The question is which of 9 crystals of space group P4/mmm reaches a maximum zone-centre phonon frequency without LO shift of 912 cm⁻¹, within 20 cm⁻¹. I compute the candidates one by one with r2SCAN+rVV10 in the unnamed plane-wave code.

From earlier calculations, I already have the bulk modulus for every candidate:

```
candidate  bulk modulus (GPa)
ScPb2SbO6              164.94
SrHfAl2O6              220.22
CaHfAl2O6              223.97
HfAl2SnO6              219.30
CaPd5Se                127.32
MgHfAl2O6              224.94
HfAl2PbO6              220.35
BaZn4Si3                75.39
Mg2ZrTiO6              184.98
```

For crystals of space group P4/mmm, a higher bulk modulus has mostly gone with a higher maximum zone-centre phonon frequency without LO shift in earlier results, and this guided my choice. CaHfAl2O6 comes first, and its maximum zone-centre phonon frequency without LO shift is 858 cm⁻¹. The last result falls short, so I turn to MgHfAl2O6, whose bulk modulus of 224.94 GPa is higher. This gives 896 cm⁻¹. This is the crystal I was looking for.